### Finding a crystal with a given band gap among crystals that contain oxygen

The task is to find which of 12 crystals that contain oxygen has a band gap of 5.24 eV, within 0.20 eV. For this, the band gap of one candidate after another is calculated with LAK, using VASP. A different method, PBEsol, had been used to relax the crystal structures before these calculations were made. For all candidates, the mean atomic mass is known in advance. It is given in the table below.

```
candidate   structure  mean atomic mass (u)
HfVO4           P-4m2                    49
Ir2Pb2O5       P4/mmm                    98
SrMoO4         I4_1/a                    41
Si4GeSnO12         C2                    28
Na2NbCuO4       P-6m2                    33
CaHfTiSnO6      F-43m                    48
SrHfNbPbO6      F-43m                    66
CaLi2GeO4       I-42m                    24
Ba2SrTi3O9       P4mm                    43
Sr2RhO4        I4/mmm                    49
CaCdO2         P4/mmm                    46
HfTiO4          P-4m2                    48
```

The choice of candidates can be guided by earlier results for crystals that contain oxygen. In those, the band gap was mostly smaller when the mean atomic mass was higher.

1. The first candidate is Ba2SrTi3O9, for which a band gap of 2.41 eV is obtained.
2. This result is too low, so a crystal with a lower mean atomic mass is chosen next: CaLi2GeO4, whose mean atomic mass is 24 u. It gives 5.23 eV.

So the answer is CaLi2GeO4: its result of 5.23 eV meets the target.